Here I look among 12 crystals that contain hydrogen for one with a band gap of 2.29 eV within 0.40 eV, calculating each candidate in turn with G0W0@PBEsol in VASP 6.6.1. All structures were first relaxed with PBEsol, and I used them as they were.

The table lists the mean atomic mass, which I already have for all candidates.

```
candidate         structure  mean atomic mass (u)
LiAlH4               I4_1/a                  6.33
K2HF                 P4/mmm                 24.55
LiHF2                  R-3m                 11.49
KHF2                 I4/mcm                 19.53
NaBH4              P4_2/nmc                  6.31
NaH               rock salt                 12.00
SrGaSiH                P3m1                 46.61
CdSiH2O4                 Pm                 25.81
CuH                wurtzite                 32.28
HgSiH2O4                 Pm                 36.84
LiSrH3     cubic perovskite                 19.52
CsKH2F4                I422                 31.25
```

I choose using a trend from earlier results for crystals that contain hydrogen: where the mean atomic mass is higher, the band gap is mostly smaller.

I begin with CsKH2F4 and get a band gap of 10.31 eV.

Too high. I move to a higher mean atomic mass and choose SrGaSiH (46.61 u), which gives 0.71 eV.

Too low. I move to a lower mean atomic mass and choose HgSiH2O4 (36.84 u), which gives 2.20 eV.

This is the crystal I was looking for, found after three runs.